Among 14 crystals that contain nickel, which one reaches a mean nearest-neighbour distance of 2.4117 Å within 0.0080 Å? The mean nearest-neighbour distance is calculated for a single candidate at a time, using MACE-MPA-0 in MACE 0.3.16. For every candidate we already know the mean atomic mass, given in the following table.

\begin{tabular}{lrr}
\hline
candidate & structure & mean atomic mass (u) \\
\hline
TiNiSi & half-Heusler & 45 \\
Fe6CoNi5 & P4/mmm & 57 \\
Fe3NiB4 & Imm2 & 34 \\
Ni4SiSn3 & Pm & 77 \\
CoNiSi2As2 & R3m & 54 \\
Al4Ni3Cu & Im-3m & 43 \\
Fe2NiCu & P4/mmm & 58 \\
FeCo3Ni3Pt & P-4m2 & 75 \\
FeNi4Ir2Ge & P4/mmm & 93 \\
Ni2Pd & C2/c & 75 \\
FeCo2Ni2W3 & Cmm2 & 105 \\
Ni2Pd2Pt3 & R3m & 131 \\
FeNi3 & I4/mmm & 58 \\
NiSn & NiAs type & 89 \\
\hline
\end{tabular}

Previous results for crystals that contain nickel point to a simple trend, in which those with a higher mean atomic mass mostly also have a larger mean nearest-neighbour distance. The choice of candidates follows this trend.

For the first candidate, Ni2Pd2Pt3, the calculation gives 2.6534 Å.

The value is too high. FeNi4Ir2Ge has a lower mean atomic mass, namely 93 u, so it comes next, giving 2.5361 Å.

From the last two results, a straight line reaches the target at a mean atomic mass of about 53 u. We take CoNiSi2As2 (54 u), the nearest remaining candidate, and get 2.4139 Å.

CoNiSi2As2 meets the target with 2.4139 Å, after three runs.